I am looking for a crystal among 13 crystals of space group P-4m2 whose maximum zone-centre phonon frequency without LO shift is 613.5 cm⁻¹, within 20.0 cm⁻¹. Each candidate is calculated in turn with PBEsol in VASP 6.6.1.

Earlier calculations already give the bulk modulus for every candidate. These values are collected in the following table.

```
candidate    bulk modulus (GPa)
MgCuO2                      126
Ge3Pb                        52
ZnCd3Te4                     44
Si3C                        128
Al3CuAs2Te2                  65
Cd2SeS                       57
Al4Sb3As                     58
YInN2                       123
Al3CuAs2Se2                  73
ZnPbP2                       65
LiIn3P2Te2                   41
ZrHfO4                      199
Mg2SeS                       53
```

For crystals of space group P-4m2, those whose bulk modulus is higher have mostly had a maximum zone-centre phonon frequency without LO shift that is higher as well, according to earlier results. That guides which candidate comes next.

The calculation for MgCuO2, the first candidate, gives 551.6 cm⁻¹. The result is below the target. I turn to a crystal with a higher bulk modulus, Si3C (128 GPa), which gives 625.8 cm⁻¹. This is the crystal that was looked for, so the search ends here.